The uniaxial strain along z is varied for MgO (rock salt). The aim is a pressure of −3.5 GPa, with a tolerance of 0.2 GPa. The unnamed code computes each run with PBEsol. The search is limited to the settings -3, -2.5, -2, -1.5, -1, -0.5, +0.5, +1, +2, +2.5 and +3 %.

We start at −3 %. The result is 5.5 GPa.

The value so far is too high. We know that stretching a crystal lowers the pressure in it. The next setting is therefore −1.5 %. It gives 2.5 GPa.

The value moved toward the target but fell short of it. We go further, to −1 %. The result is 1.7 GPa.

The last step went the right way but not far enough. So the next run is at +0.5 %, further on. It gives −0.8 GPa.

From the last two runs, a straight line gives about +2.12 %. We take +2 %, the nearest setting. It returns −2.9 GPa.

A straight line through the last two runs reaches the target at about +2.43 %. The nearest available setting is +2.5 %. It gives −3.5 GPa.

This is close enough. The search is complete after six runs.